Looking through crystals of four elements for the right Debye temperature

Target: a Debye temperature of 211.3 K, within 20.0 K, among 11 crystals of four elements. Each candidate is calculated separately with PET-OMat-S in UPET.

Earlier calculations give the mean nearest-neighbour distance of every candidate, listed below.

| candidate | structure | mean nearest-neighbour distance (Å) |
|---|---|---|
| Cs2HgPbBr6 | P4/mmm | 3.09 |
| ZnHg3Se3S | R3m | 2.52 |
| Ga4Si2SeS | I-4 | 2.43 |
| ZrTi3NbN5 | I4mm | 2.12 |
| Cs3RbAu7Sn2 | R3m | 3.00 |
| ZrTi6C2N5 | Cm | 2.11 |
| Al3GaB2P6 | P31m | 2.15 |
| YSc2GaN4 | P1 | 2.14 |
| In4CuAuSn4 | C2 | 2.80 |
| LaZn2GaAs | P4/nmm | 2.68 |
| Ba2TaAlO6 | Fm-3m | 2.17 |

For crystals of four elements, previous results show the Debye temperature is mostly lower where the mean nearest-neighbour distance is larger. We use this to pick the next candidate. Candidate 1 is Ga4Si2SeS, with a Debye temperature of 349.3 K. Too high. Going to a larger mean nearest-neighbour distance, I picked LaZn2GaAs (2.68 Å), which gives 221.8 K. That is the one. Finished after two runs.